At which strain along [100] under uniaxial stress does the transverse strain of Si5GeN8 (Pm) come to 0.657 %, within 0.080 %? This is answered with calculations using PET-MAD-S 1.6 in UPET. At settings other than -3, -1.5, +1.5 and +3 %, no runs could be done.

The search begins at −1.5 %, and the result there is 0.407 %.

Up to this point the value was too low. It is known that a crystal that is stretched in one direction usually shrinks across it, so the search moved to −3 % and obtained 0.823 %. Settings −3 % and −1.5 % are neighbours, and their results bracket 0.657 %. Since neither result falls within the tolerance, no setting was found. The closest result, 0.823 %, belongs to −3 %. A linear estimate places the target at about −2.4 %.